The target is a minimum direct gap of 1.105 eV, within 0.100 eV. The candidates are 8 crystals of space group Pbca. They are calculated one after the other with PBEsol in the unnamed plane-wave code.

The table lists the mean nearest-neighbour distance of each candidate from earlier calculations.

```
candidate  mean nearest-neighbour distance (Å)
SiO2                                      1.76
In2O3                                     2.13
LaTaO4                                    2.04
TiO2                                      1.87
GeO2                                      1.88
ZrO2                                      2.05
ZnAs                                      2.44
SnO2                                      2.05
```

For crystals of space group Pbca, mean nearest-neighbour distance and minimum direct gap mostly move in opposite directions in earlier results. A larger mean nearest-neighbour distance thus points to a smaller minimum direct gap. This rule is limited to crystals of space group Pbca. The search begins with ZnAs. The result is 0.659 eV. Below target. We move to a smaller mean nearest-neighbour distance and calculate In2O3, at 2.13 Å. This gives 1.036 eV. The result matches the target within the tolerance. The search ends with this crystal after two runs.